PBE calculations with GPAW locate the biaxial strain in its plane giving ZrSnTe2Se2 (single layer) a work function of 5.692 eV (tolerance 0.010 eV). The accessible settings are restricted to -1.2, 0, +1.2 and +2.4 %.

At 0 %, the result is 5.512 eV.

The result lies below the target. To find the direction, we calculate at +2.4 % and obtain 5.693 eV. With 5.693 eV, the run at +2.4 % meets the target. The search took two runs.